## Search among crystals of space group Imm2 for a target longitudinal speed of sound

Question: which of 11 crystals of space group Imm2 has a longitudinal speed of sound of 3.21 km/s, within 0.20 km/s? The longitudinal speed of sound is calculated with PET-OMat-S in UPET, one candidate at a time.

The mean atomic mass of each candidate is already known:

| candidate | mean atomic mass (u) |
|---|---|
| ZrV2CN2 | 38.86 |
| Ga2InN3 | 49.38 |
| AlNiCu | 49.74 |
| CoNiRu | 72.90 |
| HfVN2 | 64.36 |
| Al3Sb2P | 59.24 |
| AlIn2As2P | 72.91 |
| NaLiAu2Ge2 | 94.86 |
| TaCrN2 | 65.24 |
| MgCd2Se2S | 73.19 |
| MgCdHg3Se5 | 113.33 |

For crystals of space group Imm2, earlier results indicate that the longitudinal speed of sound is mostly lower where the mean atomic mass is higher. The search uses this to decide which candidate to try.

Run 1 is HfVN2. Its longitudinal speed of sound comes out as 6.99 km/s. Too high, so the search moves to a higher mean atomic mass. MgCdHg3Se5 has 113.33 u and gives 3.15 km/s. This is the one that was looked for, with the target of 3.21 km/s met.